Calculations with PBEsol in VASP are used to find at which share of Nb replaced by V the Grüneisen parameter of NbB2 (P6/mmm) comes to 1.688, within 0.006. Runs could be performed at 0, 33.3, 66.7 and 100 % and at no other settings.

A first calculation at 100 % gives 1.470.

With the first run placed at the extreme end of the range and its result too low, the search could only move in one direction. 33.3 % was therefore tried next, giving 1.671.

Although the last step moved in the right direction, it fell short, and a run further on at 0 % gives 1.699.

In the end, none of the available settings is suitable. The target of 1.688 sits between the results of 0 % and 33.3 %, neither of which is close enough. The best available is 0 %, at 1.699, while linear interpolation points to about 13 %.